**SrHgPBr (Pmm2): determination of the strain along [010] under uniaxial stress that yields a target density**

For SrHgPBr (Pmm2), the strain along [010] under uniaxial stress is varied until the density comes within 0.01 g/cm³ of 5.73 g/cm³, with each setting calculated in the unnamed plane-wave code at the PBE+D3(BJ) level. Runs are restricted to the settings -2, -1, 0, +1 and +2 %.

A first calculation at 0 % yields 5.67 g/cm³.

So far the result is too low. It is known that stretching a crystal usually lowers its density. The search is therefore moved to -1 %, and 5.73 g/cm³ is obtained. This result is accepted as within the tolerance, and the search is concluded.